## Finding the biaxial strain in the (001) plane that gives AsTe (rock salt) a chosen minimum optical phonon frequency

Our task is to find the biaxial strain in the (001) plane for which the minimum optical phonon frequency of AsTe (rock salt) comes to 153.94 cm⁻¹, allowing a deviation of 0.10 cm⁻¹. The calculations are done with PBEsol in VASP 6.6.1. The calculations can only be run at the following settings: -1, -0.5, +0.5 and +1 %.

A first run at −0.5 % returns 153.59 cm⁻¹. The value is below the target. With only one point we cannot yet say in which direction to move, so we try −1 % next and get 153.93 cm⁻¹. That is close enough to the target of 153.94 cm⁻¹, and no further runs were needed. In total the search took two runs.